For K2Zn6O7 (P4_2/mnm), find the biaxial strain in the (100) plane that gives a density of 4.728 g/cm³, to within 0.007 g/cm³. You compute each setting with SevenNet-l3i5 in SevenNet. For this task, you pick your runs from -1.5, -0.75, 0, +0.75 and +1.5 % and from nothing else.

Run one uses 0 % and returns 4.708 g/cm³.

The current value is too low. From physics we know that stretching a crystal usually lowers its density, so -0.75 % is the sensible next choice. It yields 4.727 g/cm³. With this result the search is complete.